### Li2BiSbO6 (R3): biaxial strain in the (0001) plane required for a given in-plane stress

We look for the biaxial strain in the (0001) plane at which Li2BiSbO6 (R3) has an in-plane stress of −2.4 GPa, within 0.4 GPa. The runs use PBEsol in VASP. Runs can be carried out at -1.6, -0.8, +0.8 and +1.6 % and at no other setting.

The first run, at −1.6 %, gives −4.6 GPa. With the value too low, the next setting is chosen on the side indicated by physics: more stretching needs more tensile stress. This gives +0.8 %, with the result 2.2 GPa. The linear estimate from the last two runs is about −0.82 %. The next run is at the nearest setting, −0.8 %, and gives −2.3 GPa. The tolerance is met, so no further run is needed.